# Fermi velocity of AlWN2 (P3m1) as a function of biaxial strain in the (0001) plane

Goal: the biaxial strain in the (0001) plane where AlWN2 (P3m1)'s Fermi velocity comes to 2.43 ×10⁵ m/s, within 0.01 ×10⁵ m/s. Calculations are done with AM05 in VASP. The choice of setting is limited to -1.2, 0, +1.2 and +2.4 %.

The calculation at 0 % comes first. It gives 2.47 ×10⁵ m/s.

This is above the target. With only one run, the direction is unclear. So we also run at +1.2 %. The result is 2.43 ×10⁵ m/s. This is within the tolerance. The search ends.